Using EAM in LAMMPS, we search for the shear strain between [001] and [100] at which the mean nearest-neighbour distance of NiCu9Pt2 (P4/mmm) lies within 0.002 Å of 2.493 Å. The setting cannot be varied freely here, because results can be obtained at 0, +1.2, +2.4 and +3.6 % and at no other values.

Starting at 0 %, we find 2.534 Å.
The first run sat at the very edge of the available settings, and its value came out too high. That leaves only one direction in which to move, so the next run uses +1.2 %. The result is 2.522 Å.
Drawing a straight line through the last two results, we expect the target near +4.1 %. We therefore run at +3.6 %, the closest setting available, and obtain 2.493 Å.
This is within the tolerance of the target, so the search ends here.

To close the exercise, the table below summarizes each run in the sequence in which it was made.

| strain (%) | mean nearest-neighbour distance (Å) |
|---|---|
| 0 | 2.534 |
| 1.2 | 2.522 |
| 3.6 | 2.493 |